# Finding the right surface energy among films that contain aluminium

Among 13 films that contain aluminium, one was sought with a surface energy of 1.9 J/m², within 0.1 J/m². The SevenNet-l3i5+D3(BJ) calculations, run in SevenNet 0.13.0, took one candidate at a time.

Previous calculations supplied the starting point, namely the mean nearest-neighbour distance of each candidate, listed here.

```
candidate,crystal structure,film,mean nearest-neighbour distance (Å)
AlAgO2(010),Pna2_1,3.4 Å,1.8307
LiAlO2(001),P4_12_12,9.4 Å,1.7750
Al2In3As3P2(11-20),R3m,4.1 Å,2.4591
Al5GaN6(10-10),P31m,4.7 Å,1.8384
YAlO3(11-20),R-3c,10.5 Å,1.9425
ScAl3N4(010),Cm,8.1 Å,1.8710
ScAlO3(001),C2/m,17.3 Å,1.8221
GaAlP2(11-20),R3m,5.8 Å,2.3355
AlInAsP(010),Cc,8.2 Å,2.4250
AlInCu2O4(010),C2/m,4.5 Å,1.8567
AlGa2N3(11-20),P3m1,6.3 Å,1.8654
Ga3AlN4(010),Cm,8.0 Å,1.8849
AlSb(110),zinc blende,13.1 Å,2.6498
```

Previous calculations on films that contain aluminium had shown a tendency for the surface energy to be lower when the mean nearest-neighbour distance was larger. That tendency guided which candidate came next.

AlAgO2(010) was calculated first. Its surface energy came to 1.5 J/m².

Too low, and the search moved to a smaller mean nearest-neighbour distance, choosing LiAlO2(001) (1.7750 Å), which gave 2.0 J/m².

This was the crystal in question, since its value lay within the tolerance of the target.